Using PET-OMat-S+D3(BJ) in UPET 0.3.1, I look for the strain along [11-20] under uniaxial stress at which the uniaxial stress of In4Te2SeS (P3m1) equals 0.228 GPa, within 0.050 GPa. Runs are available at -1, -0.5, +0.5 and +1 % and at no other setting.

Starting at -1 %, I obtain -0.496 GPa. With the value too low, I look at what we know: more stretching needs more tensile stress. This points me to -0.5 %, and that run gives -0.244 GPa. The linear estimate from the last two runs is about +0.44 %. I use +0.5 %, the nearest available setting, which gives 0.234 GPa. The result lies within the tolerance, so I am done after three runs.